The lattice parameter b of Ti2NbVN4 (Pmmm) is to be brought to 4.2670 Å, within 0.0030 Å, by adjusting the share of N replaced by H. All runs use PET-OMat-S in UPET 0.3.1. Calculations are available only at the following settings: 0, 6.25, 12.5 and 25 %.

At 25 %, the initial calculation yields 4.2267 Å. An extreme setting was used for the first run, and the resulting value fell short of the target. The remaining settings all lie on one side of it. Of these, 12.5 % came next and gave 4.2422 Å. Because the previous step fell short, the search proceeds further, to 6.25 %. The value obtained is 4.2669 Å. The value is sufficiently close to the target of 4.2670 Å, and the search is complete after three runs.

The complete record of runs, in the order in which they were made, is as follows.

| share replaced (%) | b (Å) |
|---|---|
| 25 | 4.2267 |
| 12.5 | 4.2422 |
| 6.25 | 4.2669 |